Among 9 crystals that contain yttrium, the search is for a crystal with a band gap of 0.901 eV, within 0.200 eV, and the candidates are taken one by one and calculated with PBEsol using CP2K. Previous calculations supply the formation energy of all candidates considered here, which are listed in the following table.

```
candidate	formation energy (eV/atom)
YTaO4 (P-4m2)	-3.184
YTaO4 (I4_1/a)	-3.384
YTaO4 (P2/c)	-3.407
LaY3O6 (R32)	-3.537
Y4ScInN6 (P-6m2)	-1.464
BaYCuRuO5 (P4mm)	-1.995
YAlGa2N4 (P-42m)	-0.935
Y2TaN3O (Immm)	-1.947
YCo2Ge2 (I4/mmm)	-0.584
```

Previous results for crystals that contain yttrium suggest an opposing trend: where the formation energy is higher, the band gap is mostly smaller, and the search draws on this.

For the first candidate, YCo2Ge2, the result is 0.000 eV.

With the value too low, the next choice is Y4ScInN6, which has a lower formation energy of -1.464 eV/atom and gives 0.861 eV.

It follows that this is the crystal being looked for, found after two runs.